A search is made among 9 crystals of space group Cm for an effective electron mass of 0.310 mₑ, within 0.010 mₑ. One candidate at a time is calculated, with PBEsol+D3(BJ) in SIESTA. Relaxation of the structures was done earlier, with PBEsol, a different method. Values of minimum direct gap from earlier calculations are given for each candidate in the table below.

| candidate | minimum direct gap (eV) |
|---|---|
| AlIn4P5 | 1.157 |
| Cs6ZnSnS6 | 1.977 |
| Mg2Al3InO8 | 3.069 |
| AlGaO3 | 3.189 |
| ZnCd3Se4 | 0.770 |
| AlGa6InN8 | 1.577 |
| Al2GaInO6 | 2.166 |
| Mg2Zn3O5 | 1.629 |
| Al5InN6 | 2.607 |

Previous results for crystals of space group Cm indicate that a larger minimum direct gap mostly comes with a larger effective electron mass. Candidates were chosen with this in mind.

1. A first calculation, for Mg2Al3InO8, gives 0.338 mₑ.
2. To bring the result down, Al5InN6 is calculated next, with a smaller minimum direct gap of 2.607 eV. It gives 0.311 mₑ.

The crystal sought has been found.